# Finding the biaxial strain in the (001) plane that gives Ba2Si (antifluorite) the wanted mean nearest-neighbour distance

I looked for the biaxial strain in the (001) plane that brings the mean nearest-neighbour distance of Ba2Si (antifluorite) to 3.416 Å, within 0.003 Å, using PBEsol in Quantum ESPRESSO 7.5. Runs are limited to -1.5, -0.75, 0, +0.75 and +1.5 %, and no other settings are available.

Starting at 0 %, the result is 3.391 Å. As the value is too low and stretching a crystal usually moves its atoms apart, the search shifts to +0.75 %. That run gave 3.404 Å. Going by a straight line through the previous two points, the target should be near +1.44 %. At +1.5 %, the nearest setting on offer, the result is 3.418 Å. That's within the tolerance, so the search is done.